The question is at which biaxial strain in the (001) plane the mean nearest-neighbour distance of GdScO3 (Pnma) reaches 2.152 Å, within 0.001 Å. This can be answered with calculations using PBE in VASP. The set of settings is fixed at 0, +1, +2 and +3 %, and runs outside that set are not possible.

The first calculation is at 0 % and yields 2.143 Å. Here it helps to recall that stretching a crystal usually moves its atoms apart. The value is currently too low, so the next run uses +1 % and gives 2.148 Å. From a straight line through the two most recent results, the target should be at about +1.8 %. The run at +2 %, as close as possible to that, gives 2.152 Å. This result is close enough to 2.152 Å, and the search ends after three runs.